# On the share of Ag replaced by Li required for a given mean nearest-neighbour distance of AlAgTe2 (P3m1)

The question is at which share of Ag replaced by Li the mean nearest-neighbour distance of AlAgTe2 (P3m1) reaches 2.729 Å, within 0.001 Å. I approached it with PBEsol calculations in the unnamed code. Calculations can only be run at the following settings: 0, 33.3, 66.7 and 100 %.

At 66.7 %, the calculation gives 2.742 Å. Too high, but with only one run the direction is unknown. A run at 100 % gave 2.744 Å. The last step went the wrong way, so the next run was at 33.3 %, on the other side. It gave 2.734 Å. Going further in the same direction, at 0 %, the result was 2.729 Å. With the result inside the tolerance, the search stops at this point.